We want to find the biaxial strain in the (0001) plane at which ZnHgSeS (R3m) has a strain normal to the plane of 0.8 %, give or take 0.1 %. The runs use PBEsol in GPAW 26.7.0. For this question the available settings are -1, -0.5, +0.5 and +1 %. Intermediate values cannot be run.

We start at +0.5 % and obtain -0.4 %. The result so far is too low, and a crystal that is stretched in a plane usually gets thinner across it. On that basis the search continues with -1 %, which returns 0.8 %. The run at -1 %, with 0.8 %, is within tolerance, so -1 % is the answer. In total we needed two runs.